## Screening crystals that contain lanthanum by formation energy

We search 15 crystals that contain lanthanum for a formation energy of −0.577 eV/atom, within 0.100 eV/atom. Candidates are calculated one by one with rSCAN in VASP 6.6.1.

We already know the mean nearest-neighbour distances from earlier calculations. They are:

```json
[
  {"candidate": "LaTeF", "structure": "P6_3mc", "mean nearest-neighbour distance (Å)": 2.7536},
  {"candidate": "LaPb3", "structure": "Cu3Au type", "mean nearest-neighbour distance (Å)": 3.4966},
  {"candidate": "LiLaAg2", "structure": "P4/mmm", "mean nearest-neighbour distance (Å)": 3.1249},
  {"candidate": "LaLuO3", "structure": "P3m1", "mean nearest-neighbour distance (Å)": 2.2625},
  {"candidate": "NaLi2LaBi2", "structure": "P-3m1", "mean nearest-neighbour distance (Å)": 2.9980},
  {"candidate": "LaAlO3", "structure": "P3m1", "mean nearest-neighbour distance (Å)": 2.0261},
  {"candidate": "La2Be3As4", "structure": "P-6m2", "mean nearest-neighbour distance (Å)": 2.3790},
  {"candidate": "NaLaSn2O6", "structure": "Fm-3m", "mean nearest-neighbour distance (Å)": 2.1801},
  {"candidate": "LaYAl2O6", "structure": "P4/mmm", "mean nearest-neighbour distance (Å)": 2.0060},
  {"candidate": "NaLaHf2O6", "structure": "Fm-3m", "mean nearest-neighbour distance (Å)": 2.2040},
  {"candidate": "LaScO3", "structure": "P3m1", "mean nearest-neighbour distance (Å)": 2.1906},
  {"candidate": "LaMg2", "structure": "cubic Laves", "mean nearest-neighbour distance (Å)": 3.2829},
  {"candidate": "LaSnPb2", "structure": "P4/mmm", "mean nearest-neighbour distance (Å)": 3.4640},
  {"candidate": "NaLaTi2Se6", "structure": "Amm2", "mean nearest-neighbour distance (Å)": 2.5353},
  {"candidate": "LaYBe3As4", "structure": "P-6m2", "mean nearest-neighbour distance (Å)": 2.3577}
]
```

For crystals that contain lanthanum, earlier results show that a larger mean nearest-neighbour distance mostly goes with a higher formation energy. This guides the choice. We start with NaLaSn2O6, which gives −2.296 eV/atom. This lies below the target. We move to a larger mean nearest-neighbour distance and pick LaTeF (2.7536 Å). It gives −2.884 eV/atom. With LaTeF, the value moved away from the target. So the mean nearest-neighbour distance does not settle the result by itself. We keep searching. Since the value is too low, the next candidate has a larger mean nearest-neighbour distance. That is LaPb3, with 3.4966 Å. Its result is −0.543 eV/atom. This crystal fits. No further candidate is needed.